Which of 10 crystals that contain potassium has a maximum zone-centre phonon frequency without LO shift of 389.4 cm⁻¹, within 30.0 cm⁻¹? Candidates are calculated one after another with SevenNet-0 in SevenNet.

The mean nearest-neighbour distance of each candidate is known from earlier calculations and is listed below.

| candidate | structure | mean nearest-neighbour distance (Å) |
|---|---|---|
| K2BaGeO4 | I-4 | 2.125 |
| KNbSe3 | R3m | 2.674 |
| KLiTa2O6 | Cmmm | 2.139 |
| K2CuPbCl6 | Fm-3m | 2.740 |
| KLiTa2O6 | R32 | 2.097 |
| K2ZnH4 | I4/mmm | 2.096 |
| KSrTiBiO6 | F-43m | 2.172 |
| KLiTa2O6 | Amm2 | 2.027 |
| K3LaBr6 | Fm-3m | 3.212 |
| KLiNb2O6 | R3 | 2.002 |

For crystals that contain potassium, earlier calculations indicate that the maximum zone-centre phonon frequency without LO shift is mostly lower where the mean nearest-neighbour distance is larger. Candidates are selected with this in mind. For K3LaBr6, the first candidate, the maximum zone-centre phonon frequency without LO shift comes out as 166.3 cm⁻¹. Since the value is too low, K2CuPbCl6 is calculated next for its smaller mean nearest-neighbour distance of 2.740 Å. The result is 242.4 cm⁻¹. Too low. A smaller mean nearest-neighbour distance is chosen next, that of KNbSe3 (2.674 Å), which yields 263.6 cm⁻¹. The result is too low. KSrTiBiO6, whose mean nearest-neighbour distance is smaller at 2.172 Å, follows and gives 710.4 cm⁻¹. The search is recorded as unsuccessful after four runs. The mean nearest-neighbour distance of the wanted crystal should lie between 2.172 Å and 2.674 Å, as inferred from the results and the rule that guided the search. Among the untried candidates, none has a mean nearest-neighbour distance in that range. Of the computed crystals, KNbSe3 came closest, at 263.6 cm⁻¹.